The question is at what pressure the band gap of H2C4SN (P2_1/c) reaches 2.65 eV, to within 0.02 eV. It is answered by calculations with LDA in SIESTA. These runs used structures relaxed previously with r2SCAN+D3(BJ). Only 0, 2, 4 and 6 GPa are on offer as run settings.

At 0 GPa the calculation returns 2.82 eV.

As the opening run used the end-most setting and the result was too high, the search can only go one way from here. 2 GPa gave 2.64 eV.

This meets the target of 2.65 eV to within the tolerance, and the search ends.

Exactly 2.65 eV would fall at about 1.89 GPa, interpolating between the runs.